Which of 10 crystals of three elements has a minimum direct gap of 0.41 eV, within 0.10 eV? We answer this by calculating candidates one by one with PBE in CP2K. Before these calculations, all structures were relaxed with PBEsol. We already know the mean atomic mass of every candidate, as the table below shows.

```
candidate         structure  mean atomic mass (u)
Zn2TeS                  R3m                  72.6
Ca2SnO4                Pbam                  37.6
TiWO5                    Pm                  44.5
MgZn2O3                P3m1                  33.8
PdPtSe4              P2_1/c                 102.9
ScHO2                  Pnma                  19.5
CsBSe3               P2_1/c                  76.1
LaScO3     cubic perovskite                  46.4
LaScO3                 P3m1                  46.4
Zn2TeSe              Pmn2_1                  84.3
```

Earlier results help here. Among crystals of three elements, those whose mean atomic mass is higher mostly have a minimum direct gap that is smaller, and this guides the choice. The first candidate is TiWO5, and its minimum direct gap comes out as 1.48 eV. The result is too high. Following the rule of thumb, we pick Zn2TeS, which has a higher mean atomic mass of 72.6 u, and obtain 0.34 eV. This is the crystal that was sought, so the search ends here.